We look for the strain along [111] under uniaxial stress that gives ScN (rock salt) a density of 4.544 g/cm³, within 0.005 g/cm³, using LDA calculations in VASP. The available runs cover -2, -1, 0, +1 and +2 % and nothing in between.

We start at 0 % and obtain 4.488 g/cm³. The value so far is too low. Since stretching a crystal usually lowers its density, the next setting to try is −2 %, which gives 4.541 g/cm³. This lies close enough to the target to end the search.